We want to find the biaxial strain in the (11-20) plane at which the minimum optical phonon frequency of GaAlSb2 (P3m1) reaches 34.6 cm⁻¹, within 0.6 cm⁻¹. To answer this, we run calculations with PBE in VASP. For this question, the available settings are -4.5, -3, -1.5 and 0 %, and we cannot compute any values in between.

The first run, at 0 %, gives 42.6 cm⁻¹. I start at one end of the range, and the result is too high. This leaves settings on one side only. With -3 %, the value becomes 34.2 cm⁻¹. At -3 % we obtain 34.2 cm⁻¹, which matches the target of 34.6 cm⁻¹ within the tolerance, after two runs in total. If we interpolate between the runs, we find that exactly 34.6 cm⁻¹ lies at about -2.86 %.